### Matching a target Young's modulus within crystals that contain aluminium

The aim is to find, among 11 crystals that contain aluminium, a crystal whose Young's modulus is within 4 GPa of 64 GPa. Each candidate is calculated in turn with PET-OMat-S in UPET.

The formation energy of each candidate, known from earlier calculations, is listed below.

| candidate | structure | formation energy (eV/atom) |
|---|---|---|
| Al4SeC2S | I-4 | -0.520 |
| AlGa2TlP4 | Pm | -0.284 |
| Ti2Al5Ag | P2 | -0.156 |
| Ta5Al2C3 | R-3m | -0.582 |
| Al4InAs2P3 | R3m | -0.480 |
| Al4AuPt | Cccm | -0.467 |
| AlIn3SbAsP2 | Pmm2 | -0.230 |
| Al4NiCu2Pt | Pmm2 | -0.504 |
| AlTlSeS | P4/mmm | -0.241 |
| Sc3AlSi | Pm-3m | -0.133 |
| Al5Co | R-3c | -0.097 |

The choice uses the trend found earlier for crystals that contain aluminium: a higher formation energy mostly comes with a lower Young's modulus. First, AlTlSeS is calculated, giving 42 GPa. A lower formation energy should raise the result, so Al4AuPt (-0.467 eV/atom) is calculated next, giving 64 GPa. This result is within tolerance of the target, so this is the crystal sought.